The search seeks, among 14 crystals that contain yttrium, one with an elastic constant C44 of 39.43 GPa to within 5.00 GPa, calculating each candidate in turn with r2SCAN in the unnamed code. For each candidate, the volume per atom from earlier calculations is as follows.

| candidate | volume per atom (Å³) |
|---|---|
| Y3Sc2InSb6 (P3m1) | 28.21 |
| LaY4N5 (R-3m) | 15.41 |
| YIn2N3 (P-3m1) | 13.27 |
| YCd4PO4 (P4/mmm) | 16.43 |
| YP (rock salt) | 22.94 |
| YAlN2 (P4/mmm) | 12.08 |
| YInCu2 (Heusler) | 17.94 |
| YAu (CsCl type) | 23.03 |
| YAg2B2C (I4/mmm) | 13.73 |
| Y2Sc5InN8 (P4/mmm) | 12.43 |
| YRh (CsCl type) | 19.93 |
| YTiGa (P4/nmm) | 21.67 |
| YInO3 (R32) | 13.71 |
| YSc2InN4 (I4/mmm) | 12.59 |

Earlier results for crystals that contain yttrium show that those with a larger volume per atom mostly have a lower elastic constant C44, which guides the choice of candidates.

Calculation begins with YAlN2, whose elastic constant C44 is 159.39 GPa.

The value is too high. YAu is calculated next, because its volume per atom of 23.03 Å³ is larger. The result is 34.80 GPa.

This crystal is therefore the one sought, and the search ends.